**Finding a crystal among crystals of three elements that has the wanted volume per atom**

To find a volume per atom of 15.4 Å³ within 0.2 Å³ among 11 crystals of three elements, we calculated the candidates one at a time with PBE in VASP 6.6.1. Here is the mean atomic mass of every candidate, known beforehand:

| candidate | mean atomic mass (u) |
|---|---|
| EuFe2As2 (I4/mmm) | 82.70 |
| Nd5Co19B6 (P6/mmm) | 63.53 |
| WSeO6 (Pmma) | 44.85 |
| ScAlN2 (I4_1/amd) | 24.99 |
| AlWMo (Imm2) | 102.26 |
| In3Co2Ni (P-3m1) | 86.84 |
| Tm4Ni13C4 (Cmmm) | 70.80 |
| BaRuO3 (cubic perovskite) | 57.28 |
| LuYO3 (P3m1) | 62.37 |
| AlNi2Sb (Pmn2_1) | 66.53 |
| CaTiO3 (Imma) | 27.19 |

Earlier results for crystals of three elements show that those with a higher mean atomic mass mostly have a larger volume per atom. This helps decide which candidate to try next.

A first calculation for AlNi2Sb gives a volume per atom of 14.9 Å³. The result is below the target, so the next candidate should have a higher mean atomic mass. Tm4Ni13C4, with 70.80 u, comes out at 12.7 Å³. That went the wrong way: Tm4Ni13C4 is further from the target, which shows that the mean atomic mass doesn't decide everything. We carry on. Since that is too low, we pick AlWMo, whose mean atomic mass is higher at 102.26 u. Its result is 15.7 Å³. The result is above the target, so the next candidate should have a lower mean atomic mass. In3Co2Ni, with 86.84 u, comes out at 15.5 Å³. This crystal is the one we were after, and the search ends.